Choice of thickness of a film with (100) faces for a target surface energy of InBi (P4/nmm)

The aim is to find the thickness of a film with (100) faces at which the surface energy of InBi (P4/nmm) reaches 0.40 J/m², within 0.01 J/m². Calculations with PBEsol in VASP are used. Results can be obtained for 4.9, 7.3, 9.8 and 12.2 Å, but not for intermediate or other settings.

Starting at 12.2 Å, the result is 0.50 J/m². With the value of the first run too high at the extreme setting, the search can proceed in one direction only. It continues with 7.3 Å, giving 0.47 J/m².

The direction was right, the step too short. A run further on, at 4.9 Å, gives 0.40 J/m². At 4.9 Å, with 0.40 J/m², the target is met. In total, three runs were needed.